With PBEsol in GPAW 26.7.0, 12 crystals that contain tellurium are calculated one at a time until a density within 0.10 g/cm³ of 7.97 g/cm³ is found. The candidates with their known mean atomic mass are as follows.

| candidate | structure | mean atomic mass (u) |
|---|---|---|
| Ge5TeSe4 | C2/m | 80.7 |
| GaAgTeSe | Fmmm | 96.0 |
| InBTeF4 | F-43m | 47.0 |
| BaAgTeF | P4/nmm | 97.9 |
| MgCdTeS | R3m | 74.1 |
| SnPb3Te4 | R3m | 156.3 |
| ZnPb2Te2S | P-3m1 | 127.8 |
| Sr2NbAsTe6 | P-3m1 | 110.9 |
| ZnTe | wurtzite | 96.5 |
| SrLi2Ta2Te7 | I4/mmm | 113.0 |
| Ga2In6Te6SeS | P1 | 106.6 |
| LiZnPTe4 | I-4 | 87.7 |

For crystals that contain tellurium, previous results show that the density is mostly higher where the mean atomic mass is higher. The next candidate is chosen with this in mind.

Candidate 1: SrLi2Ta2Te7. Result: 6.91 g/cm³.

Since the value lies below the target, ZnPb2Te2S is chosen for its higher mean atomic mass of 127.8 u. Its result is 7.91 g/cm³.

The crystal sought has thus been found, and the search is complete.